### Selection among crystals of space group P3m1 that contain sulfur by band gap

The task is to find, among 15 crystals of space group P3m1 that contain sulfur, one with a band gap of 1.898 eV ± 0.040 eV. The candidates are calculated one after another with HSE06@PBE in GPAW. Structural relaxation preceded the calculations and was done with PBE+D3(BJ).

Known mean atomic masses of the candidates:

| candidate | mean atomic mass (u) |
|---|---|
| Sn5SeS9 | 64.1 |
| PtSn2SeS5 | 74.6 |
| Zr3HfSe7S | 86.4 |
| WMoTe2S2 | 99.9 |
| ZrSn4Se2S8 | 65.4 |
| Al4In4Te2Se3S3 | 72.2 |
| ZrHfSe2S2 | 82.0 |
| ZrHfSn2S8 | 63.6 |
| Zr2Se3S | 75.2 |
| Ga3InSeS3 | 62.4 |
| ZrSn3Se6S2 | 82.1 |
| W2MoSe2S4 | 83.3 |
| Al2In2Se3S | 69.1 |
| Ga4In4Se5S3 | 76.8 |
| Mo2Se3S | 76.8 |

For crystals of space group P3m1 that contain sulfur, earlier results suggest that a higher mean atomic mass usually comes with a smaller band gap, so the choice follows that trend.

For Mo2Se3S, chosen first, the result is 1.104 eV. The last value is too low. Choosing a lower mean atomic mass leads to Ga3InSeS3, with a mean atomic mass of 62.4 u, which gives 1.903 eV. Its result lies within the tolerance, so this is the crystal that was looked for.